We search for the biaxial strain in the (001) plane at which the density of NiCu5 (C2/m) reaches 9.371 g/cm³ within 0.020 g/cm³, using r2SCAN calculations in VASP. The available settings are limited to -2, -1, 0, +1 and +2 %.

A first run at 0 % gives a value of 9.252 g/cm³. The current value is too low. Since stretching a crystal usually lowers its density, the next run uses -1 % and gives 9.372 g/cm³.

This lies within the tolerance of the target, and the search ends here. We interpolate between the calculated points and find that exactly 9.371 g/cm³ lies near -0.99 %.